**A target Debye temperature among crystals that contain arsenic**

Which of 14 crystals that contain arsenic has a Debye temperature of 209 K, to within 6 K? We calculate the Debye temperature with PET-OMAD-S in UPET 0.3.1, one candidate at a time. The mean atomic mass is already known for every candidate and is listed below.

\begin{tabular}{lrr}
\hline
candidate & structure & mean atomic mass (u) \\
\hline
Al5SbAs3P & Cm & 51.2 \\
InPt2As & Pmn2\_1 & 145.0 \\
AlGaBiAs & P3m1 & 95.2 \\
Al6Sb3AsP2 & Cm & 55.3 \\
Al5Ga2As6P & Cm & 53.9 \\
Zn2AsH & P4/mmm & 51.7 \\
Ga2In3As5 & Cm & 85.9 \\
AlIn5As6 & Cm & 87.6 \\
FeAsS & P2\_1/c & 54.3 \\
Ga2In2SbAs3 & Pmm2 & 89.5 \\
GaInAsN & R3m & 68.4 \\
SrCaAsI & Pmm2 & 82.4 \\
ScTaCd2As2 & F222 & 100.1 \\
In5As4P & R3m & 90.5 \\
\hline
\end{tabular}

Among crystals that contain arsenic, a higher mean atomic mass has mostly gone together with a lower Debye temperature in earlier results, and we use this to choose.

1. Our first choice is Al5SbAs3P. Its Debye temperature is 360 K.
2. The result lies above the target. We therefore move to AlIn5As6, with a higher mean atomic mass of 87.6 u, and obtain 244 K.
3. A linear estimate based on the last two results suggests a mean atomic mass of about 98.6 u. We therefore calculate ScTaCd2As2, whose mean atomic mass of 100.1 u is the nearest remaining, and find 256 K.
4. This is a step in the wrong direction: ScTaCd2As2 departs from the target despite the rule of thumb. So the mean atomic mass does not decide everything, and we carry on. To bring the value down, we pick InPt2As, whose mean atomic mass of 145.0 u is higher. This yields 209 K.

Since the result lies within the tolerance, this is the crystal sought and no further candidates need checking.